## Finding the biaxial strain in the (0001) plane that gives ReMo2S6 (P3m1) the wanted mean nearest-neighbour distance

For ReMo2S6 (P3m1), we look for the biaxial strain in the (0001) plane at which the mean nearest-neighbour distance comes to 2.3985 Å, allowing 0.0010 Å either way. We use PBE+D3(BJ) in VASP 6.6.1 for each calculation. The available settings are -3, -1.5, 0, +1.5 and +3 %, and runs can only be done at these values.

For a start, we try +1.5 %, which gives 2.4031 Å. The value so far is too high. Since stretching a crystal usually moves its atoms apart, the next run uses 0 %, and it gives 2.3978 Å. We have hit the target of 2.3985 Å closely enough, so no more runs are needed. In total the search took two runs.